### Finding the share of Ga replaced by Al that gives MgMn6Ga3As3 (P-6m2) a chosen lattice parameter a

Which share of Ga replaced by Al gives MgMn6Ga3As3 (P-6m2) a lattice parameter a of 5.1239 Å, to within 0.0010 Å? PBE runs in VASP 6.6.1 settle this. Runs are possible only at the following settings: 0, 33.3, 66.7 and 100 %.

First run: 100 %, giving 5.0975 Å. An extreme setting was tried first, and its value is too low. The search therefore moves to the remaining side, starting with 66.7 %, which yields 5.1037 Å.

The step helped but did not reach the target. A run further on, at 33.3 %, yields 5.1121 Å. The change was in the right direction but too small, so the next run is further on, at 0 %. It gives 5.1234 Å. The target 5.1239 Å is met within the tolerance, and the search ends.